Task: set the strain along [001] under uniaxial stress so that the band gap of Sb4Te5S (Pm) is 1.09 eV, within 0.02 eV. Method: PBE0. Program: VASP. Before these calculations, the structures had been relaxed with PBE+D3(BJ). The choice of setting is limited to -1.5, 0, +1.5 and +3 %.

The search starts at -1.5 %. The result is 0.80 eV. Run 1 was at an end of the available range. The value was too low. The search continues on the one remaining side. Setting 0 % gives 0.91 eV. Drawing a straight line through the last two results points to about +2.5 %. The next run is at +3 %, the nearest possible. It gives 1.10 eV. The setting +3 % gives 1.10 eV, which meets the target. The search used three runs.